### Which of the crystals that contain selenium meets a target band gap

Target: a band gap of 0.71 eV, within 0.09 eV. Candidates: 13 crystals that contain selenium. Method: r2SCAN in GPAW 26.7.0, one candidate per run.

Earlier calculations give the formation energy of each candidate:

\begin{tabular}{lr}
\hline
candidate & formation energy (eV/atom) \\
\hline
CdPb3Te2Se2 (P2\_1/m) & -0.55 \\
Cd8TeSe3S4 (P3m1) & -0.74 \\
ZnPb2TeSe2 (Immm) & -0.48 \\
Cd5TeSe3S (Pm) & -0.71 \\
ZnCdTeSe (R3m) & -0.68 \\
Ge5Se4S (Immm) & -0.15 \\
Ge3Sn2Se4S (Cm) & -0.25 \\
Zn2SeS (P-6m2) & -0.57 \\
TiMoSe4 (Imma) & -0.82 \\
Zn4Cd4Te5Se3 (Pm) & -0.63 \\
Na2Li2SeS (R3m) & -1.30 \\
Hg2SnTe2Se (P-3m1) & -0.18 \\
MgAl2Se4 (spinel) & -1.12 \\
\hline
\end{tabular}

Earlier results for crystals that contain selenium show that a higher formation energy mostly goes with a smaller band gap. This guides the choice.

1. For Zn2SeS, the first candidate, the band gap comes out as 0.26 eV.
2. The value falls short of the target, which points to a lower formation energy. Cd5TeSe3S, with -0.71 eV/atom, gives 0.68 eV.

The search ends here. This crystal meets the target of 0.71 eV.